### Finding the strain along [0001] under uniaxial stress that gives GaAlN2 (R-3m) the wanted elastic constant C33

Task: find the strain along [0001] under uniaxial stress at which the elastic constant C33 of GaAlN2 (R-3m) reaches 582.73 GPa, within 1.00 GPa. We answer this with PBEsol calculations in Quantum ESPRESSO. Only the settings -0.8, 0, +0.8 and +1.6 % can be used for the runs.

The search starts at 0 %, with a result of 590.95 GPa.

The value is too high. We do not yet know the direction. A second run at +1.6 % gives 573.99 GPa.

A straight line through the last two runs reaches the target at about +0.78 %. The nearest available setting is +0.8 %. It gives 582.70 GPa.

This is close enough to 582.73 GPa. We stop after three runs.

For reference, the table below lists the runs in the order in which they were carried out.

| strain (%) | C33 (GPa) |
|---|---|
| 0 | 590.95 |
| 1.6 | 573.99 |
| 0.8 | 582.70 |